We search 10 crystals that contain zirconium for a Debye temperature of 635.7 K, allowing 10.0 K. The Debye temperature of each candidate is computed separately with LDA in CP2K.

The known mean atomic mass of all candidates is listed in the following table.

```
candidate           mean atomic mass (u)
Zr4CN3 (Pm-3m)                     52.37
ZrTiAl6 (P4/nmm)                   37.62
ZrTiCo2Sb2 (P-4m2)                 83.41
ZrSi (rock salt)                   59.65
ZrZn3 (Cu3Au type)                 71.84
ZrGeO4 (I-4m2)                     37.98
ZrTiCo2Bi2 (P-4m2)                112.49
ZrTiAl6 (I4mm)                     37.62
ZrSe2 (P2_1/c)                     83.06
ZrSi (Pnma)                        59.65
```

For crystals that contain zirconium, earlier results link a higher mean atomic mass to a lower Debye temperature in most cases. Candidates are picked with this in mind.

The first candidate is ZrSe2, and its Debye temperature comes out as 260.8 K. The result falls short of the target. We move to a lower mean atomic mass and take ZrTiAl6 (P4/nmm) (37.62 u), which yields 631.2 K. This is within the tolerance, so this crystal is the one sought.